**Finding the strain along [100] under uniaxial stress for a target band gap in Ta2O5 (C2/c)**

At which strain along [100] under uniaxial stress does the band gap of Ta2O5 (C2/c) reach 4.60 eV, within 0.01 eV? We answer this with HSE06 calculations in VASP. Settings available for runs: 0, +0.75, +1.5 and +2.25 %. Intermediate values are not covered.

A first run at 0 % yields 4.66 eV. +0.75 % is tried next and gives 4.60 eV. It was the only direction left, because the first run used an extreme setting and its value was too high. This matches the target of 4.60 eV within tolerance. The search stops after two runs.